Search among crystals that contain sodium for a target effective electron mass

An effective electron mass of 1.055 mₑ, within 0.030 mₑ, is the target of this search among 8 crystals that contain sodium. For each candidate, the effective electron mass is obtained from a separate rSCAN calculation in VASP 6.6.1. The geometries are those obtained from an earlier relaxation with PBEsol.

Below, each candidate is listed with its band gap from earlier calculations.

```
candidate,structure,band gap (eV)
K2Na2Br2O,I4/mmm,1.571
K3NaBr2O,I4mm,1.456
KNa3Br2O,Immm,1.823
NaCrO2,C2/m,2.575
Na3LiNb4O12,R3,3.333
K3NaS2O8,P-3m1,6.276
NaZr2BiO6,P4/mmm,2.373
NaLi3Nb4O12,R3,3.703
```

Among crystals that contain sodium, earlier results show that the effective electron mass is mostly larger where the band gap is larger. The candidates are chosen with this in mind.

1. A first calculation is made for NaZr2BiO6, yielding 0.440 mₑ.
2. This result is below the target, so a crystal with a larger band gap is taken next: NaLi3Nb4O12, whose band gap is 3.703 eV. It gives 1.520 mₑ.
3. A linear estimate from the last two results places the target near a band gap of 3.130 eV. The closest remaining candidate is Na3LiNb4O12, at 3.333 eV, which yields 1.056 mₑ.

This is within the tolerance around the target of 1.055 mₑ, so this crystal is the one sought. The search is ended after three runs.